# Finding the pressure at which Sr2HfTiO6 (P4/mmm) reaches a given band gap

We want to find the pressure that brings the band gap of Sr2HfTiO6 (P4/mmm) to 2.517 eV, with a tolerance of 0.010 eV, using PBE calculations in SIESTA. The setting cannot be varied freely here, because results can be obtained at 0, 5, 10, 15 and 20 GPa and at no other values.

The first run, at 0 GPa, gives 2.378 eV.
The first run sat at the very edge of the available settings, and its value came out too low. That leaves only one direction in which to move, so the next run uses 5 GPa. The result is 2.449 eV.
From a linear estimate through the last two runs, the target should lie near 9.8 GPa. The closest setting on offer is 10 GPa, which gives 2.510 eV.
This falls within the tolerance, and with it the search ends after three runs in all.